Among 9 crystals that contain oxygen, a crystal with a band gap of 4.4 eV, within 0.2 eV, was sought. The band gap was calculated for one candidate at a time with PBE in CP2K. All crystal structures were relaxed beforehand with PBEsol. For all candidates, the mean atomic mass is already known and is given in the following table.

| candidate | structure | mean atomic mass (u) |
|---|---|---|
| ZnAl2O4 | spinel | 26 |
| Ca2ZrTiO6 | P4mm | 32 |
| YScSi2O7 | C2 | 27 |
| Sr2FeRuO6 | P4/mmm | 43 |
| AlPO4 | I-4 | 20 |
| La2Ti2O7 | Fd-3m | 44 |
| ZrNbO4 | P-4m2 | 41 |
| CoHgSeO | P3m1 | 89 |
| Mg3ZnO4 | Cmmm | 25 |

Among crystals that contain oxygen, a higher mean atomic mass has mostly gone with a smaller band gap in earlier results, and the selection was made accordingly.

The first candidate is ZrNbO4, with a band gap of 0.0 eV. The value lies below the target. AlPO4, whose mean atomic mass is lower at 20 u, was calculated next and gives 5.7 eV. From a straight line through the previous two results, the target corresponds to a mean atomic mass of about 25 u. Mg3ZnO4, at 25 u, is nearest among those left. Its result is 3.4 eV. The search ended without a match. From the results obtained and the selection rule, the target crystal is expected to have a mean atomic mass between 20 u and 25 u, but none of the untried candidates falls in this interval. The closest value was obtained for Mg3ZnO4, at 3.4 eV.